The goal is a volume per atom of 15.3 Å³, within 0.1 Å³, for Al (fcc), and the setting we vary is the pressure. All runs use r2SCAN in VASP 6.6.1. The calculations can only be carried out at 0, 4, 8 and 16 GPa, so the answer has to come from among these settings.

The search begins at 0 GPa, where the value is 15.9 Å³. Our current value is too high. Physics points the way here: pressure lowers the volume per atom. Following that, we moved to 4 GPa and obtained 15.3 Å³. That does it: 4 GPa gives 15.3 Å³, within the tolerance of the target, after two runs altogether.